The aim of this search is to find the pressure at which the density of AlAgTe2 (Amm2) reaches 6.31 g/cm³, within 0.02 g/cm³. The question is answered with PBE+D3(BJ) calculations in the unnamed plane-wave code. Runs can be carried out only at 0, 0.5, 1 and 2 GPa, so the answer has to be found among these settings.

The search begins at 0 GPa, where the result is 6.21 g/cm³.

So far the value is too low. Since pressure raises the density, the next setting should lie on the side that corrects this, and 0.5 GPa was chosen. It gave 6.30 g/cm³.

This is within the tolerance, and the search ends here after two runs.